Biaxial strain in the (010) plane as a control on the density of GeSnTeSe (Pmn2_1)

At which biaxial strain in the (010) plane does the density of GeSnTeSe (Pmn2_1) reach 5.68 g/cm³, within 0.03 g/cm³? We answer this with rev-vdW-DF2 calculations in VASP. The choice of settings is limited to -3, -1.5, 0, +1.5 and +3 %.

We start at 0 % and obtain 5.95 g/cm³. The value so far is too high. Since stretching a crystal usually lowers its density, the next run uses +1.5 %. It gives 5.81 g/cm³.

The last two runs define a line that meets the target near +2.9 %. Running at +3 %, the nearest setting, gives 5.69 g/cm³. This falls within the tolerance. The search is complete after three runs.